I looked for the biaxial strain in the (001) plane that gives PtSn3Se8 (C2/m) a strain normal to the plane of 0.247 %, allowing 0.050 % either way. The calculations use rev-vdW-DF2 in VASP 6.6.1. The available runs cover -1, -0.5, +0.5 and +1 % and nothing in between.

I start at +1 % and get -0.467 %. With the value too low, I used what is known from physics: a crystal that is stretched in a plane usually gets thinner across it. That pointed me to +0.5 %, and the run gave -0.236 %. From a straight line through the last two runs I expect the target near -0.55 %, so I go to -0.5 %, the closest available. The result is 0.247 %. That is close enough, so no further runs were needed.